### Selecting among crystals of three elements by their densities

I ask which of 9 crystals of three elements has a density of 3.0 g/cm³, within 0.1 g/cm³, and calculate the density one candidate at a time with PBE in VASP 6.6.1.

For guidance, the table below gives the known mean atomic mass of each candidate.

| candidate | structure | mean atomic mass (u) |
|---|---|---|
| Cd3HgSe4 | P-43m | 106.7 |
| HfTeSe5 | P3m1 | 100.1 |
| AlIn2Sb3 | R-3m | 103.7 |
| Ti2GaS3 | P1 | 43.6 |
| Hf2NbI | P4/mmm | 144.2 |
| Ti2BN3 | P-62m | 24.8 |
| MgCd2Se3 | P-3m1 | 81.0 |
| Be2Cd2O | I4/mmm | 51.8 |
| Na3BrO | Pm-3m | 33.0 |

Since earlier results for crystals of three elements mostly pair a higher mean atomic mass with a higher density, I use the mean atomic mass to pick which candidate to try.

The first candidate is Ti2GaS3, for which I obtain 4.2 g/cm³.

With the result above the target, I move to Ti2BN3, whose mean atomic mass of 24.8 u is lower. The calculation gives 3.0 g/cm³.

I therefore take this crystal as the one I was looking for, since its result meets the target within the tolerance. In total I made two runs.